This entry looks for a volume per atom of 17.7 Å³, to within 0.2 Å³, among 12 crystals that contain platinum, calculating one candidate at a time with PBE+D3(BJ) in VASP 6.6.1.

For guidance, the table gives the known mean atomic mass of every candidate.

| candidate | structure | mean atomic mass (u) |
|---|---|---|
| PtS2 | CdI2 type | 86 |
| Pt3Se5S | P3m1 | 112 |
| PtSnTe2S2 | P3m1 | 106 |
| HfPt3Se8 | P2/m | 116 |
| VPt2S6 | C2/m | 70 |
| Pt2Se3S | Cm | 110 |
| TaPtW2Se8 | P-6m2 | 115 |
| Pt4SeS7 | P3m1 | 90 |
| PtSn2SeS5 | Cm | 75 |
| Pt2Te3S | P3m1 | 134 |
| PtSnSe4 | P2/m | 105 |
| HgPtSb3 | I4mm | 152 |

Among crystals that contain platinum, a higher mean atomic mass has mostly gone with a larger volume per atom in earlier results, so the choice is made with that in mind.

For HgPtSb3, the first candidate, the calculated volume per atom is 23.0 Å³.

With the value too high, Pt4SeS7 comes next for its lower mean atomic mass of 90 u, and it gives 17.6 Å³.

This is the crystal we were looking for, so the search stops here.